This record follows a search for the biaxial strain in the (0001) plane that brings the density of Mg3ZnO4 (R-3m) to 4.43 g/cm³, within 0.01 g/cm³. All runs used SevenNet-0+D3(BJ) in SevenNet 0.13.0. Keep in mind that runs exist for -3, -2, -1 and 0 % only.

The first run, at -1 %, gives 4.50 g/cm³.

The value so far is too high. Since stretching a crystal usually lowers its density, the next run moves to 0 %, which gives 4.43 g/cm³.

That is close enough to the target of 4.43 g/cm³, and the search ends after two runs.